### Biaxial strain in the (10-10) plane as a means of setting the band gap of CdZnS2 (P6_3mc)

The aim is to find the biaxial strain in the (10-10) plane at which CdZnS2 (P6_3mc) has a band gap of 2.974 eV, to within 0.010 eV. Calculations were carried out with PBE0@PBE in GPAW. The crystal structures used here had previously been relaxed with PBEsol. Only the following settings can be computed: -2, -1, 0, +1 and +2 %.

At −1 %, the initial calculation yields 3.180 eV.

As the value exceeds the target and the direction is not yet known, the next run is placed at 0 %. It gives 3.166 eV.

The last step went in the right direction but not far enough, so the next run is at +2 %, which gives 2.971 eV.

This value meets the target within the tolerance, and the search is therefore complete.